### Looking through crystals of space group Pmc2_1 for a wanted formation energy

Candidates: 8 crystals of space group Pmc2_1. Wanted: a formation energy of -1.6996 eV/atom, allowing 0.0200 eV/atom. Each is calculated in turn with PBEsol in the unnamed plane-wave code.

From previous calculations, the mean nearest-neighbour distance of each candidate is as follows.

```json
[
  {"candidate": "Ti2SiC", "mean nearest-neighbour distance (Å)": 2.1860},
  {"candidate": "ZrHfSiC", "mean nearest-neighbour distance (Å)": 2.3369},
  {"candidate": "Pt2SiGe", "mean nearest-neighbour distance (Å)": 2.4354},
  {"candidate": "WSnO5", "mean nearest-neighbour distance (Å)": 1.8504},
  {"candidate": "CoPtSi2", "mean nearest-neighbour distance (Å)": 2.2886},
  {"candidate": "ScMnNi2P2", "mean nearest-neighbour distance (Å)": 2.3237},
  {"candidate": "NiPdGe2", "mean nearest-neighbour distance (Å)": 2.3916},
  {"candidate": "NiPtSi2", "mean nearest-neighbour distance (Å)": 2.3163}
]
```

In earlier results for crystals of space group Pmc2_1, a higher formation energy was mostly found together with a larger mean nearest-neighbour distance. This steers the choice.

Began with NiPdGe2 and got -0.4331 eV/atom. That is above the target. Moved to a smaller mean nearest-neighbour distance with Ti2SiC, at 2.1860 Å. Result: -0.5732 eV/atom. The value is too high, so the next pick has a smaller mean nearest-neighbour distance. WSnO5, with 1.8504 Å, gives -1.7004 eV/atom. This is the crystal sought (target -1.6996 eV/atom). Search stopped after three runs.